## Locating a desired bulk modulus among crystals of space group P4/mmm that contain germanium

I searched 11 crystals of space group P4/mmm that contain germanium for a bulk modulus of 118.33 GPa within 5.00 GPa. The bulk modulus of each candidate was computed individually with PBEsol in VASP 6.6.1.

For each candidate, the volume per atom was already available from earlier calculations. These values are as follows.

| candidate | volume per atom (Å³) |
|---|---|
| CoSiGe | 13.5 |
| ZrVGe2 | 17.8 |
| CsGeI2Br | 38.0 |
| CsGeBrCl2 | 29.9 |
| Cd7Ge | 20.9 |
| ZrTaGe2 | 18.6 |
| LuIn2Ge | 21.6 |
| Sr2SiGeO6 | 10.4 |
| Mg4GeSn | 23.4 |
| ZrHfGe2 | 19.6 |
| Ge4Se3S | 20.9 |

The choice was guided by earlier results for crystals of space group P4/mmm that contain germanium, in which a larger volume per atom mostly came with a lower bulk modulus. I began with CsGeBrCl2, which gave 29.34 GPa. The value was too low. ZrTaGe2 has a smaller volume per atom (18.6 Å³) and gave 141.81 GPa. This is too high, so I turned to a crystal with a larger volume per atom: LuIn2Ge, whose volume per atom is 21.6 Å³. It gave 72.38 GPa. From the last two results, a linear estimate pointed to a volume per atom of about 19.6 Å³. Among the remaining candidates, ZrHfGe2 was closest, with 19.6 Å³, and its result was 123.05 GPa. That places the crystal within the tolerance, and the search among the candidates ended there.